**Finding the share of Si replaced by W that gives SiC (zinc blende) a set volume per atom**

SIESTA calculations with PBE guide the search. The target is a volume per atom of 11.66 Å³ for SiC (zinc blende), within 0.10 Å³. We vary the share of Si replaced by W. We can run the calculation only at 0, 25, 50, 75 and 100 %.

Run one uses 100 % and yields 13.07 Å³. The first run used a setting at one end of the range and gave a value that is too high. Only settings on one side remain. The next run therefore uses 75 %, which gives 12.52 Å³.

We draw a straight line through the last two results. It hits the target near 36 %. We run at 25 %, the closest setting, and get 11.61 Å³. We are within the tolerance now, and the search stops after three runs.